**Which biaxial strain in its plane brings WS2 (single layer) to the wanted minimum optical phonon frequency**

At which biaxial strain in its plane does WS2 (single layer) reach a minimum optical phonon frequency of 279.9 cm⁻¹, within 0.6 cm⁻¹? I worked this out with PBE calculations in SIESTA. For the setting itself, the options are limited to -2, -1, 0, +1 and +2 %.

I started at 0 %, which gave 283.8 cm⁻¹.

Too high, but with only one run I couldn't tell which way to move. A second run at +2 % gave 276.8 cm⁻¹.

Going by a straight line through the last two points, about +1.1 % should hit the target. The nearest setting, +1 %, gave 280.3 cm⁻¹.

Since that falls inside the tolerance, no further runs were needed. In total it took three runs.